## Finding the strain along [001] under uniaxial stress that gives Mn2FeIr (Heusler) a target uniaxial stress

At which strain along [001] under uniaxial stress does the uniaxial stress of Mn2FeIr (Heusler) come to 0.92 GPa, within 0.09 GPa? Calculations with PBE in GPAW answer the question. A run is possible at -1, -0.5, +0.5 and +1 %, and at no setting in between or beyond.

We start at +0.5 % and obtain 0.47 GPa.

The value so far is too low. Since more stretching needs more tensile stress, the search moves to +1 %, which gives 0.93 GPa.

The result is close enough to the target, and no further run is needed.